Among 8 films that contain selenium, one is sought whose electron affinity equals 3.81 eV to within 0.04 eV. Candidates are calculated one by one with HISS+SOC in the unnamed code. Prior to the calculations, each structure was relaxed using HSE06. The table lists the band gap of each candidate, taken from earlier calculations.

| candidate | crystal structure | film | band gap (eV) |
|---|---|---|---|
| SrAgBiSe3(010) | P2_1/m | 10.4 Å | 1.9 |
| Ag2SnSeS2(100) | Cmc2_1 | 6.1 Å | 3.1 |
| GaCdSbSe(11-20) | R3m | 15.1 Å | 1.6 |
| ScInSe2(11-20) | R3m | 3.8 Å | 2.9 |
| Mg2ZnSe2S(100) | Cmc2_1 | 12.3 Å | 4.0 |
| Ag2SnTe2Se(010) | Cmc2_1 | 20.1 Å | 1.0 |
| Bi2SeO6(110) | Ccce | 5.3 Å | 4.6 |
| Zn4CdTeSe4(11-20) | R3m | 4.1 Å | 3.5 |

Among films that contain selenium, a larger band gap has mostly gone with a smaller electron affinity in earlier results. The choice of candidates follows this. The search starts with Bi2SeO6(110), which gives 3.10 eV. This is too low, so a crystal with a smaller band gap is next: ScInSe2(11-20), with 2.9 eV. It gives 3.22 eV. The result falls short of the target. The next candidate should have a smaller band gap, and GaCdSbSe(11-20), at 1.6 eV, is chosen. It yields 3.78 eV. The target was 3.81 eV. This crystal meets it within the tolerance, so the search stops here.